### Locating the share of Zn replaced by Cd at which Mg3Zn5S8 (Pm) attains a target lattice parameter a

The aim is to find the share of Zn replaced by Cd that brings the lattice parameter a of Mg3Zn5S8 (Pm) to 6.634 Å with a tolerance of 0.020 Å. Calculations are carried out at the LDA level in VASP 6.6.1. The search is restricted to the discrete settings 0, 20, 60, 80 and 100 %.

At 60 %, the first run returns 6.867 Å. With the result too high and only one point available, the trend cannot be inferred, so we also calculate at 80 %, obtaining 6.939 Å. The last step went the wrong way, so 20 %, on the other side, is tried next, returning 6.724 Å.

Moving further in the same direction, to 0 %, is required, as the last step did not go far enough. The result is 6.632 Å. The target is reproduced within the tolerance, and the search terminates at this point. Interpolation indicates that exactly 6.634 Å corresponds to roughly 0.4 %.